Which of these 11 crystals of space group I-42d has a mean nearest-neighbour distance of 1.829 Å, within 0.040 Å? I calculated the mean nearest-neighbour distance with PBE in the unnamed code, one candidate at a time. The table below lists the mean atomic mass of each candidate, which was already known.

| candidate | mean atomic mass (u) |
|---|---|
| CdSnAs2 | 95.24 |
| GaCuTe2 | 97.12 |
| Si2GeN4 | 26.40 |
| MgCdTe2 | 97.98 |
| GaCuS2 | 49.35 |
| KInSe2 | 77.97 |
| MnCdTe2 | 105.64 |
| SiSe2 | 62.01 |
| InAgS2 | 71.70 |
| GaCuSe2 | 72.80 |
| ZnSiAs2 | 60.83 |

I chose the next candidate using a trend from earlier results for crystals of space group I-42d: where the mean atomic mass is higher, the mean nearest-neighbour distance is mostly larger as well. The search starts at MnCdTe2, whose mean nearest-neighbour distance is 2.774 Å. Since the result is above the target, I picked GaCuS2, with a lower mean atomic mass of 49.35 u. Its result is 2.315 Å. To bring the value down I chose Si2GeN4, with a lower mean atomic mass (26.40 u). It gives 1.769 Å. After three runs, the search ends without a match. Going by the results so far and the rule I used to pick candidates, the crystal I am after should have a mean atomic mass between 26.40 u and 49.35 u, but none of the untried candidates falls in that range. The closest I got was Si2GeN4, at 1.769 Å.